### Picking one of the crystals that contain strontium by its mean nearest-neighbour distance

We look for a crystal with a mean nearest-neighbour distance of 2.13 Å, within 0.02 Å. There are 9 crystals that contain strontium to choose from. Each candidate is calculated on its own, with RPBE in VASP.

Each candidate has a known mean atomic mass. You find it in the following table.

```
candidate          mean atomic mass (u)
SrTiAl2O6 (I-42m)                  28.5
Sr2CuWO6 (Fm-3m)                   51.9
SrHfAl2O6 (R32)                    41.6
BaSrTi2O6 (Fm-3m)                  41.7
Sr2CuWS6 (Fm-3m)                   61.5
SrB2 (P6/mmm)                      36.4
SrNi2As2 (I4/mmm)                  71.0
Sr2CuWSe6 (Fm-3m)                  89.6
SrMgTi2O6 (Fm-3m)                  30.4
```

For crystals that contain strontium, earlier results show that a higher mean atomic mass mostly goes with a larger mean nearest-neighbour distance. We use this to pick the next candidate. The first candidate is SrNi2As2. The calculation gives 2.58 Å. This is too high. So we pick a crystal with a lower mean atomic mass: SrB2, with 36.4 u. It gives 2.27 Å. The result is too high, so we go to a lower mean atomic mass. The next candidate is SrTiAl2O6 (mean atomic mass 28.5 u). We get 1.99 Å. We draw a straight line through the last two results. It points to a mean atomic mass of about 32.4 u. The closest remaining crystal is SrMgTi2O6 (30.4 u). Its result is 2.13 Å. So this crystal is the one we wanted. We stop.